Among 11 crystals that contain antimony, one was sought whose minimum direct gap came to 1.214 eV, to within 0.070 eV. The candidates were calculated one by one with TPSS, using VASP.

Earlier calculations had already given the formation energy for every candidate. These values are collected below.

| candidate | structure | formation energy (eV/atom) |
|---|---|---|
| Al2In2SbAs3 | Pm | -0.26 |
| AlGaSbP | Pmm2 | -0.26 |
| K2Mg2SbP | P4mm | -0.64 |
| MgSiSb2 | Pna2_1 | -0.04 |
| Bi2Sb2Te5Se | Pm | -0.21 |
| Cs3SbAsBr9 | P3m1 | -1.24 |
| Rb2Mg2SbP | P4mm | -0.62 |
| Cs3SbAsCl9 | P3m1 | -1.41 |
| Cs2Mg2SbP | P4mm | -0.63 |
| Na2Mg2SbP | P4mm | -0.60 |
| B6Sb5P | P3m1 | 0.34 |

In choosing among the candidates, use was made of earlier results for crystals that contain antimony: those with a higher formation energy had mostly shown a smaller minimum direct gap. For MgSiSb2, the first candidate, the minimum direct gap was 1.089 eV. As the value was below the target, Bi2Sb2Te5Se was calculated next, having a lower formation energy, -0.21 eV/atom. It gave 0.475 eV. The calculation for Bi2Sb2Te5Se went against the rule of thumb and led away from the target. Evidently more than the formation energy mattered. The search went on. As the value was below the target, K2Mg2SbP was calculated next, having a lower formation energy, -0.64 eV/atom. It gave 1.310 eV. A linear estimate from the last two results placed the target near a formation energy of -0.59 eV/atom. The closest remaining candidate was Na2Mg2SbP, with -0.60 eV/atom, which gave 0.963 eV. This was too low, so a crystal with a lower formation energy was taken next: Cs2Mg2SbP, whose formation energy was -0.63 eV/atom. It gave 1.224 eV. This crystal matched the target, and the search was complete after five runs.